### Finding the pressure that gives Li (bcc) the wanted volume per atom

The aim here is to find the pressure at which Li (bcc) has a volume per atom of 18.0 Å³, to within 0.1 Å³, using PBE in Quantum ESPRESSO 7.5. The choice is restricted to the settings 0, 0.5, 1 and 2 GPa, since runs are possible at these values only.

The first run, at 0.5 GPa, gives 19.6 Å³. It is well established that pressure lowers the volume per atom. With the current value too high, the sensible next choice is 1 GPa, and it yields 19.0 Å³. From a linear estimate based on the last two runs, the target lies at about 1.83 GPa. Running at 2 GPa, the nearest available setting, yields 18.0 Å³. The result falls within the tolerance, which completes the search in three runs.